The mean nearest-neighbour distance of MgAgSb (half-Heusler) is to be brought to 2.8021 Å, within 0.0010 Å, by choice of the share of Sb replaced by Bi. Runs at several settings are calculated with PET-OMAD-S in UPET. The runs are restricted to 0, 25, 50, 75 and 100 %.

The first run is made at 100 %, and 2.8727 Å is obtained. Too high a value was returned by the first run, made at an extreme setting. This left settings on a single side, of which 75 % was taken next. It gave 2.8377 Å. A straight line through the last two runs reaches the target at about 50 %. The nearest available setting, 50 %, gives 2.8269 Å.

The value moved toward the target without reaching it. Going further, to 25 %, gives 2.8045 Å. The last step went the right way but not far enough, so 0 % is tried next. It gives 2.8014 Å. The target of 2.8021 Å is reached within the tolerance. No further settings were tried.